**Which of the crystals of three elements has the wanted minimum optical phonon frequency: work so far**

Which of the 12 crystals of three elements reaches a minimum optical phonon frequency of 267.71 cm⁻¹, within 8.00 cm⁻¹? We answer this by calculating candidates one at a time with PET-OMAD-S in UPET.

Earlier calculations already give the volume per atom for every candidate. These values are collected here.

```
candidate,structure,volume per atom (Å³)
AlCuAg,R3m,14.5
TaNbB2,P4/mmm,12.0
ZrHfC2,R-3m,12.5
Mg2Pd3O8,P6_3mc,11.1
YMo4N5,P4/mmm,17.7
Al3BAs4,P-4m2,20.4
Zn3SeS2,P3m1,20.2
GaBAs2,R3m,18.0
MgWO4,P2/c,11.0
Li2CdAg,F-43m,16.9
ScAlN2,P-4m2,12.3
MgNiO3,R-3,9.3
```

Among crystals of three elements, a larger volume per atom has mostly gone together with a lower minimum optical phonon frequency in earlier results. That trend helps decide which candidate to try next.

We started with MgWO4, which gives 96.97 cm⁻¹.

The result is below the target, which points to a crystal with a smaller volume per atom. Next is MgNiO3 (9.3 Å³), giving 260.27 cm⁻¹.

This crystal is the one we were looking for, so the search stops here.